Problem: which of 10 nitrogen-doped crystals has a maximum gap near the Fermi level of 1.52 eV, within 0.09 eV? I calculate the maximum gap near the Fermi level with r2SCAN in the unnamed code, one candidate at a time. Earlier calculations give the change in volume per atom of each candidate, as listed below.

| candidate | crystal structure | defect | change in volume (%) |
|---|---|---|---|
| Zn2Cd2SeS3 | P3m1 | N-doped, cell of 32 atoms | -3.334 |
| MnIn2O4 | spinel | N-doped, cell of 28 atoms | -0.755 |
| B4C | R-3m | N-doped, cell of 60 atoms | 0.126 |
| Ba2ZrTiO6 | Fm-3m | N-doped, cell of 40 atoms | 0.557 |
| In2O3 | Pbcn | N-doped, cell of 40 atoms | 0.507 |
| SiGeO4 | Cmmm | N-doped, cell of 24 atoms | 1.015 |
| Na2SO4 | Fddd | N-doped, cell of 28 atoms | 1.185 |
| Nb2Cu3O8 | P-1 | N-doped, cell of 26 atoms | -0.231 |
| La2Si2O7 | P2_1/m | N-doped, cell of 44 atoms | 0.931 |
| Ga3InO6 | Cm | N-doped, cell of 30 atoms | 0.825 |

Among nitrogen-doped crystals, a larger change in volume per atom has mostly gone with a larger maximum gap near the Fermi level in earlier results, and this guides my choice.

1. I begin with N-doped In2O3 and get a maximum gap near the Fermi level of 1.20 eV.
2. Since that falls short, I pick N-doped La2Si2O7, with the larger change in volume per atom of 0.931 %. Its result is 3.22 eV.
3. A linear estimate from the last two results gives a change in volume per atom of about 0.574 %. The closest remaining candidate is N-doped Ba2ZrTiO6 (0.557 %), which yields 1.78 eV.

I made three runs in total. Taken together with the guiding rule, they narrow the change in volume per atom of the wanted crystal to the range between 0.507 % and 0.557 %. Among the candidates still untried, none has a change in volume per atom there, so I end the search without a result. The closest value was 1.78 eV, for N-doped Ba2ZrTiO6.